The task was to identify, among 12 crystals that contain yttrium, a crystal with an elastic constant C13 of 60.36 GPa ± 2.00 GPa. I calculated candidates one by one using PET-OMat-S in UPET.

The mean nearest-neighbour distance of each candidate is known from earlier calculations and is listed below.

```
candidate  structure  mean nearest-neighbour distance (Å)
Y3Te3N         P-62m                                 2.59
GdYPt2Sn2        R3m                                 2.88
CeYCo6B4      P6/mmm                                 2.23
Y4MgScIr2       R-3m                                 3.06
YAl8Au4       I4/mmm                                 2.71
YRu3Sn2       P6/mmm                                 2.78
YGaN2           P3m1                                 2.05
YV3O6             R3                                 2.05
LaYGa4Rh6     P6/mmm                                 2.63
YSc3In3N7       I4mm                                 2.27
Y2Ni2SiTe        R3m                                 2.62
YScN2       I4_1/amd                                 2.30
```

I guide the choice by a trend seen in earlier results for crystals that contain yttrium: those with a larger mean nearest-neighbour distance mostly have a lower elastic constant C13.

I began with YScN2, whose elastic constant C13 I calculated as 93.37 GPa. To bring the value down, I picked LaYGa4Rh6, with a larger mean nearest-neighbour distance (2.63 Å), and got 99.12 GPa. Contrary to the rule of thumb, LaYGa4Rh6 lies further from the target. The mean nearest-neighbour distance is evidently not all that counts, and I went on with further candidates. Since the value exceeds the target, I took Y4MgScIr2, whose mean nearest-neighbour distance is larger at 3.06 Å. The result was 59.21 GPa. This is the crystal the search was meant to find, and no further candidates need checking.